Which of 11 crystals that contain silver reaches a bulk modulus of 52 GPa? A deviation of up to 2 GPa is accepted. The candidates are calculated one after the other, using PET-MAD-S 1.6 in UPET 0.3.1.

Earlier calculations give the formation energy for every candidate. The table lists them.

| candidate | structure | formation energy (eV/atom) |
|---|---|---|
| Na3Sc3Ag6As4P2 | P321 | -0.638 |
| LiAgF2 | Cm | -2.131 |
| La2MgCdAg4 | P4/mmm | -0.279 |
| SrAgBiSe3 | P2_1/m | -0.983 |
| Mg4Ga2Ag2Se7S | Pm | -1.019 |
| Al2CuAg2 | Immm | 0.007 |
| Cu2AgPSe4 | I-42m | -0.203 |
| Cu3Ag3Au2 | P4mm | -0.001 |
| Al3Cu4Ag3 | P3m1 | 0.013 |
| AlCd2AgSe4 | I-42m | -0.757 |
| Cu5AgSn2 | Pm | 0.069 |

Earlier results for crystals that contain silver show a trend. Those with a higher formation energy mostly have a higher bulk modulus. This guides the choice of candidates.

The first calculation is for Al3Cu4Ag3. The result is 107 GPa. Since the value is too high, Mg4Ga2Ag2Se7S follows. Its formation energy of -1.019 eV/atom is lower. The calculation gives 51 GPa. This is the crystal looked for. The search concludes.